### A wanted lattice parameter a for Ga2In3As3P2 (R3m) by adjusting the pressure

Sought: the pressure that brings the lattice parameter a of Ga2In3As3P2 (R3m) to 4.08 Å, within 0.01 Å. Each run uses PET-MAD-S 1.6 in UPET. The available settings are 0, 1, 2 and 3 GPa. No other setting can be run.

The search begins at 0 GPa, with a result of 4.13 Å. It is known that pressure usually shortens the lattice parameters. Because the current value is too high, the next run used 1 GPa and obtained 4.11 Å.

That moved toward the target without reaching it, so the search goes on to 2 GPa, which gives 4.08 Å. This is within the tolerance. The search is complete after three runs.

Each run mentioned above appears in the table below, listed in the order it was made.

| pressure (GPa) | a (Å) |
|---|---|
| 0 | 4.13 |
| 1 | 4.11 |
| 2 | 4.08 |